Which strain along [001] under uniaxial stress gives GaIn3Te2Se2 (C2) the wanted mean nearest-neighbour distance?

For GaIn3Te2Se2 (C2), the task is to find the strain along [001] under uniaxial stress at which the mean nearest-neighbour distance comes to 2.732 Å, give or take 0.001 Å. The runs were done with SevenNet-0 in SevenNet 0.13.0. Since the calculations can only be done at -2.4, -1.6, -0.8 and 0 %, the question really comes down to which of these settings gets closest.

A first run at 0 % gives 2.736 Å.

The current result is too high, and stretching a crystal usually moves its atoms apart. Putting those two together, the next setting to try was −1.6 %. It gave 2.730 Å.

The last two points, joined by a straight line, hit the target at about −1.07 %. The nearest setting to that is −0.8 %, which comes out at 2.733 Å.

Since this is within the tolerance, the search is finished, with three runs in total.